This entry looks for the strain along [001] under uniaxial stress at which Mg3AsP (Cmme) has a transverse strain of -0.287 %, within 0.060 %. The runs use PBEsol in GPAW. No setting other than -2.4, -1.2, +1.2 and +2.4 % is open for a run.

The first run, at -1.2 %, gives 0.294 %. So far the result is too high. Since a crystal that is stretched in one direction usually shrinks across it, the search moves to +2.4 %. The value there is -0.553 %.

A linear estimate from the last two runs puts the target near +1.3 %. The run is made at +1.2 %, the closest available setting. The result is -0.283 %. This lies close enough to the target of -0.287 %. The search stops after three runs.